Among 14 crystals with the cubic perovskite structure, the aim was a transverse speed of sound of 2.79 km/s to within 0.10 km/s. Each candidate was calculated in turn with PET-OMat-S in UPET 0.3.1. The mean nearest-neighbour distance of each candidate was known from earlier calculations:

```
candidate  mean nearest-neighbour distance (Å)
RbPbBr3                                   3.24
LiTaO3                                    2.14
CsBiO3                                    2.39
BaTiO3                                    2.18
CsSnCl3                                   3.05
BaCrO3                                    2.16
ScTiO3                                    2.08
YTiO3                                     2.11
KTaO3                                     2.18
SrSnO3                                    2.23
NdNiO3                                    2.07
CsSrI3                                    3.51
RbCdBr3                                   3.02
MoPbO3                                    2.21
```

Among crystals with the cubic perovskite structure, earlier results had shown that the transverse speed of sound was mostly lower where the mean nearest-neighbour distance was larger. We used this to pick candidates. First, RbPbBr3 was calculated and gave 1.35 km/s. Too low: the next choice was SrSnO3, whose mean nearest-neighbour distance was smaller at 2.23 Å. The result was 3.78 km/s. Since the result was too high, we chose RbCdBr3, with a larger mean nearest-neighbour distance of 3.02 Å. It gave 1.56 km/s. The result was below the target, so CsBiO3 came next, at a smaller mean nearest-neighbour distance of 2.39 Å. It gave 2.79 km/s. With this result the crystal was identified, and the search was complete.